Calculations with SevenNet-l3i5 in SevenNet are used to find the biaxial strain in the (0001) plane at which MgZnO2 (P3m1) has a volume per atom of 12.35 Å³, to within 0.01 Å³. At settings other than 0, +0.5, +1 and +1.5 %, no runs could be done.

The first run, at 0 %, gives 12.33 Å³. Up to this point the value was too low. It is known that stretching a crystal usually gives it more volume, so the search moved to +1 % and obtained 12.44 Å³. The target lies between the results at 0 % and +1 %, so the next run is at +0.5 %, between them. It gives 12.39 Å³. The neighbouring settings 0 % and +0.5 % gave results on either side of 12.35 Å³, but neither came within the tolerance. The closer of the two was 0 %, with 12.33 Å³. A straight line between the two results reaches 12.35 Å³ at about +0.17 %.